This section looks for the pressure that brings the lattice parameter c of GeSn3C2 (P3m1) to 20.7568 Å within 0.0400 Å. Each run is a PET-OMAD-S calculation in UPET. The available settings are 0, 4, 8 and 12 GPa. Nothing in between can be computed.

We start at 0 GPa and get 21.3144 Å. A value that is too high has to be corrected, and because pressure usually shortens the lattice parameters, the correction means going to 4 GPa. That run gives 20.9495 Å. The last step went the right way but not far enough, so we go further, to 8 GPa. That gives 20.7458 Å. That is close enough to 20.7568 Å, and the search ends after three runs.

The table below lists every run described above, in the order in which it was made.

| pressure (GPa) | c (Å) |
|---|---|
| 0 | 21.3144 |
| 4 | 20.9495 |
| 8 | 20.7458 |